We search 10 crystals with the Heusler structure for a lattice parameter a of 7.036 Å, allowing 0.020 Å. One candidate at a time is calculated with rev-vdW-DF2 in CP2K.

Each candidate comes with its mean atomic mass, which is already known:

| candidate | mean atomic mass (u) |
|---|---|
| ZnIn2Ag | 100.7 |
| CuAg2Sn | 99.5 |
| Ru2SiAs | 76.3 |
| Ti2AlMo | 54.7 |
| ScGaPd2 | 81.9 |
| LiPd2Ge | 73.1 |
| Ru2SiGe | 75.7 |
| LiIn2Ir | 107.2 |
| LiMgPd2 | 61.0 |
| CuRh2Sn | 97.0 |

The choice of candidate rests on a trend from earlier results for crystals with the Heusler structure. Those with a higher mean atomic mass mostly show a larger lattice parameter a. First comes Ti2AlMo, whose lattice parameter a is 6.330 Å. The result is too low. With a higher mean atomic mass of 97.0 u, CuRh2Sn is next and gives 6.241 Å. For CuRh2Sn, the result lies further from the target than before. This shows that the mean atomic mass does not determine everything. With the result below the target, ZnIn2Ag is selected next for its higher mean atomic mass of 100.7 u. This yields 7.036 Å. That meets the tolerance. The search ends here after three runs.